Among 13 crystals that contain oxygen, I looked for a mean nearest-neighbour distance of 2.014 Å to within 0.030 Å, calculating one candidate at a time with PBE in VASP. I started from the known mean atomic mass of each candidate:

```
candidate      structure  mean atomic mass (u)
MgSc4HfIn2O12         C2                    40
SiGe3O8            P-4m2                    31
CsLi3O2            P-3m1                    31
MgCdW2O8              P2                    53
ScTaO4            I4_1md                    48
InHgO2          P6_3/mmc                    87
YCoO3               P4mm                    39
Si2GeSn3O12           P1                    38
Ba2HfVO6          P4/mmm                    60
WTeO6               P2_1                    51
K6Br4O              R-3c                    52
LiScZrHfO6           I-4                    42
Y2SeO2            I4/mmm                    58
```

Earlier results offer a useful hint for crystals that contain oxygen. Those with a higher mean atomic mass mostly also have a larger mean nearest-neighbour distance, so I chose with that in mind.

1. I began with LiScZrHfO6 and got 2.140 Å.
2. The result is above the target, so I picked Si2GeSn3O12, whose mean atomic mass is lower at 38 u. It gives 1.754 Å.
3. A straight line through the last two results puts the target at a mean atomic mass of about 41 u. Of the remaining candidates, MgSc4HfIn2O12 comes nearest (40 u), and it gives 2.015 Å.

At 2.015 Å, MgSc4HfIn2O12 hits the target. I needed three runs to get there.